The density of AlIn2SbAs2 (Imm2) depends on the biaxial strain in the (010) plane. We look for the biaxial strain in the (010) plane at which it equals 5.06 g/cm³, within 0.02 g/cm³. All runs use PBEsol in Quantum ESPRESSO. Only the settings -2.4, -1.2, 0, +1.2 and +2.4 % are available for the calculations.

Start with a run at 0 %. This gives 5.16 g/cm³.

We have a value that is too high. It is known that stretching a crystal usually lowers its density. That points the search toward +2.4 %. With +2.4 % we obtain 4.99 g/cm³.

From the last two points, a straight line predicts the target at roughly +1.4 %. We choose +1.2 %, which is closest. The result is 5.07 g/cm³.

This lies within the tolerance, so we are done.